### A target formation energy among crystals that contain aluminium

One of 16 crystals that contain aluminium is to be found whose formation energy is −0.377 eV/atom, to within 0.060 eV/atom. r2SCAN calculations in VASP 6.6.1 treat one candidate at a time. Known mean nearest-neighbour distances of the candidates, from earlier calculations:

| candidate | mean nearest-neighbour distance (Å) |
|---|---|
| Sc3Al2InN6 (Amm2) | 2.0100 |
| AlMoN2 (P3m1) | 1.9054 |
| CaHfAl2O6 (P4/mmm) | 1.9590 |
| Hf3Ta3Al2C4 (P3m1) | 2.3340 |
| Al2Cu (I4_1/amd) | 2.5749 |
| Al5SbAs3P (Cm) | 2.4466 |
| AlInAs2 (P-3m1) | 2.6979 |
| AlGaAsP (P3m1) | 2.3930 |
| Al2In (Cmcm) | 2.8458 |
| Ta3Nb3AlPt (R3) | 2.6515 |
| ScAlInN3 (P-3m1) | 2.1797 |
| Al2RhRu (Heusler) | 2.5773 |
| Al2Ga2InN5 (Cm) | 1.9205 |
| ScAl3N4 (Cm) | 1.9058 |
| Al8Sb6AsP (Amm2) | 2.5478 |
| AlGaIn3Sb5 (Pm) | 2.7252 |

The choice uses a trend from earlier results for crystals that contain aluminium: where the mean nearest-neighbour distance is larger, the formation energy is mostly higher.

The first candidate is AlGaIn3Sb5. Its formation energy comes out as −0.223 eV/atom.

Since the value is too high, the next candidate has a smaller mean nearest-neighbour distance: Ta3Nb3AlPt, with 2.6515 Å. Result: −0.343 eV/atom.

The search is over: this is the crystal sought. Total: two runs.